The question is at which pressure the lattice parameter a of PdPtGe2 (Pmn2_1) reaches 3.689 Å, within 0.003 Å. Calculations with PBE in GPAW 26.7.0 answer it. The available runs are limited to 0, 2.5, 5 and 7.5 GPa.

At 5 GPa, the first run gives 3.640 Å.

The result so far is too low. Since pressure usually shortens the lattice parameters, the next setting is 0 GPa. It gives 3.688 Å.

The result is close enough to the target. The search took two runs.